Search over biaxial strain in the (0001) plane for a target volume per atom of CaZn2As2 (P-3m1)

This section records a search for the biaxial strain in the (0001) plane at which the volume per atom of CaZn2As2 (P-3m1) equals 20.066 Å³ to within 0.040 Å³. All runs used PBEsol in VASP. I can only run the calculation at the following settings: -3, -2, -1 and 0 %.

The first run, at 0 %, gives 20.375 Å³.

The current value is too high. From physics, stretching a crystal usually gives it more volume. The next setting is therefore -2 %, and there the value is 19.793 Å³.

Taking the last two runs and joining them by a straight line gives about -1.1 % for the target. Running -1 %, the closest available, gives 20.083 Å³.

That result lies close enough to the target of 20.066 Å³, and the search stops after three runs.